Which of these 15 crystals that contain hafnium has a density of states near the Fermi level of 1.12 states/eV per atom, within 0.03 states/eV per atom? We find out by calculating one candidate after another with r2SCAN in GPAW. For every candidate, the volume per atom is available from earlier calculations. They are listed below.

| candidate | volume per atom (Å³) |
|---|---|
| HfTaNb2N4 (P3m1) | 11.056 |
| Hf3Cu4As2 (P-62m) | 15.434 |
| Sr2HfRuO6 (I4/m) | 12.901 |
| Zr2HfCN2 (P3m1) | 12.225 |
| HfTa2MoC4 (Pmm2) | 11.250 |
| Hf2SiC (Pmmn) | 15.739 |
| HfCd2 (cubic Laves) | 20.594 |
| Hf2TaC (Imm2) | 16.668 |
| HfTaCo4Ge4 (Cmmm) | 13.931 |
| HfB2 (P6/mmm) | 9.924 |
| Hf2TiIrSi4 (Pm) | 15.685 |
| HfTi2NbSi4 (Pmmm) | 15.623 |
| HfCoPt2Si4 (Pm) | 14.878 |
| HfCrN2 (P-3m1) | 10.645 |
| HfFeIr6 (Fm-3m) | 14.698 |

In earlier results for crystals that contain hafnium, volume per atom and density of states near the Fermi level mostly rise together: a larger volume per atom, a higher density of states near the Fermi level. That tells us where to look.

The first run, for HfCrN2, gives 0.25 states/eV per atom.

Too low. So next a crystal with a larger volume per atom: HfCd2, whose volume per atom is 20.594 Å³. It gives 1.11 states/eV per atom.

That matches the target of 1.12 states/eV per atom, so this crystal is the one, found after two runs.